Among 15 crystals that contain tantalum, we look for one with a maximum zone-centre phonon frequency without LO shift of 1051.92 cm⁻¹, within 30.00 cm⁻¹. Each candidate is calculated in turn, using LDA in VASP. For each candidate the mean atomic mass is known in advance, as shown in the following table.

\begin{tabular}{lr}
\hline
candidate & mean atomic mass (u) \\
\hline
YTaO4 (P-4m2) & 55.64 \\
TaSi3Ge4 (P-43m) & 69.47 \\
TiTaW2 (Cmm2) & 149.12 \\
TaAlSi2O8 (I-4m2) & 32.67 \\
TaSi (P6\_3/mmc) & 104.52 \\
TaSN (P2\_1/c) & 75.67 \\
LuTaO4 (I-4m2) & 69.99 \\
TaNbBi2 (Imm2) & 172.95 \\
Ta2O5 (I4/mmm) & 63.13 \\
Ca2ScTaO6 (P4/mmm) & 40.21 \\
TaMoN2 (P4/mmm) & 76.23 \\
TaMnAlIr (F-43m) & 113.77 \\
YTaO4 (I-4m2) & 55.64 \\
TaSeN (P2\_1/c) & 91.31 \\
TaSbC2 (R3m) & 81.68 \\
\hline
\end{tabular}

Earlier results for crystals that contain tantalum show that those with a higher mean atomic mass mostly have a lower maximum zone-centre phonon frequency without LO shift. This guides the choice of the next candidate.

We calculate Ca2ScTaO6 first and obtain 851.24 cm⁻¹.

Too low. The next candidate, TaAlSi2O8, has a lower mean atomic mass (32.67 u) and gives 1080.68 cm⁻¹.

The search is therefore over: this crystal meets the requirement.